The aim here is to find the biaxial strain in the (001) plane at which the maximum atomic spin moment of Fe2Ni4SiGe (P4/mmm) reaches 2.04 μB, within 0.01 μB. Calculations with LDA in VASP provide the answer. Because runs can only be performed at -1, 0, +1 and +2 %, the question comes down to choosing among these settings.

At +2 %, the opening run comes out at 2.19 μB. The search began at the edge of the range, where the result turned out too high. That narrowed the options to settings on one side only, and the following run, with 0 %, gives 2.09 μB. Fitting a straight line to the last two points puts the target near −1.0 %. At −1 %, the nearest setting available, the result is 2.04 μB. This result is close enough to the target of 2.04 μB, and the search stops.